Which of 11 crystals that contain hafnium had a density of 6.6 g/cm³, within 0.3 g/cm³? To find out, we calculated the density of one candidate at a time, using PBEsol in VASP 6.6.1. For every candidate, the mean atomic mass was known in advance. It is given in the table below.

| candidate | structure | mean atomic mass (u) |
|---|---|---|
| ZrHf5C2N4 | P-3m1 | 88.64 |
| HfV3N4 | Cmmm | 48.42 |
| HfTiC2 | R-3m | 62.59 |
| HfSnPb2O6 | P4/m | 80.76 |
| HfMoSi | Fmmm | 100.84 |
| HfTiO4 | P-3m1 | 48.39 |
| HfAl2PbO6 | R32 | 53.56 |
| Hf5NbC4 | P-3m1 | 103.34 |
| Sc4HfSi2GeO14 | Cm | 32.32 |
| BaCaHf2O6 | Imm2 | 63.04 |
| HfGe2SnO8 | P2 | 47.54 |

We used a trend seen in earlier results for crystals that contain hafnium: those with a higher mean atomic mass mostly had a higher density. This guided which candidate we picked.

Our first calculation was for HfV3N4, which gave 8.7 g/cm³. Since the value was too high, the next candidate needed a lower mean atomic mass. We took Sc4HfSi2GeO14 (32.32 u), which gave 4.3 g/cm³. From a linear estimate through the last two points, the target lay near a mean atomic mass of 40.74 u. The nearest candidate left was HfGe2SnO8, with 47.54 u. Its result was 7.4 g/cm³. At this point the search stopped without a match. Based on the results so far and the rule that guided the search, the crystal we wanted should have had a mean atomic mass between 32.32 u and 47.54 u, but none of the untried candidates fell in that range. The closest result came from HfGe2SnO8, with 7.4 g/cm³.